Sought: one of 9 crystals that contain mercury with a band gap of 0.28 eV, within 0.04 eV. Candidates are calculated one at a time with LDA in GPAW. For each candidate, the formation energy from earlier calculations is:

```
candidate       structure  formation energy (eV/atom)
HgAs2O6             P-31m                      -1.326
Hg4PbSe5             Imm2                      -0.205
Cd2Hg3PbSe3S3        P31m                      -0.377
Hg3Sb          Cu3Au type                       0.115
ZnHgSe2            P6_3mc                      -0.410
Zn5CdHg2Se8            Pm                      -0.517
MgZnCdHgTe4           I-4                      -0.434
AuHgPd2           Heusler                      -0.203
CsHgSbSe2S         Cmc2_1                      -0.566
```

The choice is guided by earlier results for crystals that contain mercury: a higher formation energy usually comes with a smaller band gap.

1. Hg3Sb is calculated first and gives 0.00 eV.
2. The value falls short of the target, so the next candidate has a lower formation energy. AuHgPd2, at -0.203 eV/atom, gives 0.00 eV.
3. The result lies below the target, so Zn5CdHg2Se8 is tried next, as its formation energy is lower (-0.517 eV/atom). It gives 0.27 eV.

That is close enough to the target, and this crystal is the one looked for.